This section describes how I searched 13 point defects in crystals that contain antimony for a maximum gap near the Fermi level of 0.43 eV (within 0.04 eV), computing the maximum gap near the Fermi level for each candidate in turn with r2SCAN+D3(BJ)-ATM in the unnamed plane-wave code. From earlier calculations, I have the following values of distance to the site's neighbours for the candidates.

| candidate | crystal structure | defect | mean distance to neighbours (Å) |
|---|---|---|---|
| GaSb | zinc blende | Sn-doped, cell of 32 atoms | 2.6030 |
| RhSbS4 | – | 12.5% Bi, sheet | 2.8114 |
| CuSbS2 | Pnma | 6.25% I | 2.6129 |
| Al4SbAsP2 | R3m | Se-doped, cell of 32 atoms | 2.5400 |
| Ga4GeSb2Se | I-42m | S-doped, cell of 40 atoms | 2.4867 |
| BiSbTe2Se | P-1 | Cl-doped, cell of 30 atoms | 2.9574 |
| MgSb2O6 | P4_2/mnm | N-doped, cell of 36 atoms | 2.0559 |
| ScPdSb | half-Heusler | Sr-doped, cell of 24 atoms | 2.8899 |
| Ga4SnSb2Te | I-42m | Bi-doped, cell of 32 atoms | 2.7268 |
| ScPtSb | half-Heusler | Ca-doped, cell of 48 atoms | 2.8712 |
| InSbS | C2/m | O-doped, cell of 36 atoms | 2.1334 |
| Al6InSb7 | R3m | Ga-doped, cell of 56 atoms | 2.6362 |
| Sb2Te2Se | R-3m | S-doped, cell of 35 atoms | 2.6715 |

Among point defects in crystals that contain antimony, a larger distance to the site's neighbours has mostly gone with a smaller maximum gap near the Fermi level in earlier results, and I chose candidates accordingly. The maximum gap near the Fermi level of Sn-doped GaSb, the first candidate, is 0.48 eV. Since the result exceeds the target, the next candidate has a larger distance to the site's neighbours. I took Ga-doped Al6InSb7 (2.6362 Å) and obtained 1.23 eV. Against the rule of thumb, Ga-doped Al6InSb7 moved the result away from the target. The distance to the site's neighbours evidently does not determine the outcome alone, and the search continued. To bring the result down, I turned to Cl-doped BiSbTe2Se, which has a larger distance to the site's neighbours of 2.9574 Å. Its result is 0.36 eV. Linearly, the last two results suggest a distance to the site's neighbours of roughly 2.9316 Å. The nearest remaining candidate, Sr-doped ScPdSb (2.8899 Å), gives 0.40 eV. The search therefore ends here, with this crystal as the one sought.